For Na2ZnBr4 (Pnma), the biaxial strain in the (001) plane is sought at which the volume per atom equals 28.608 Å³ within a tolerance of 0.040 Å³. The calculations use r2SCAN in VASP 6.6.1. At settings other than -2.25, -1.5, -0.75 and 0 %, no runs could be done.

A first run is made at 0 %. It gives 29.456 Å³. The current result is too high, and stretching a crystal usually gives it more volume. This fixes the side on which the next setting is chosen. At −0.75 % the calculation gives 29.179 Å³. A straight line fitted through the two latest points meets the target near −2.30 %. The closest setting available, −2.25 %, yields 28.605 Å³. Since this value satisfies the tolerance, the search terminates after three runs.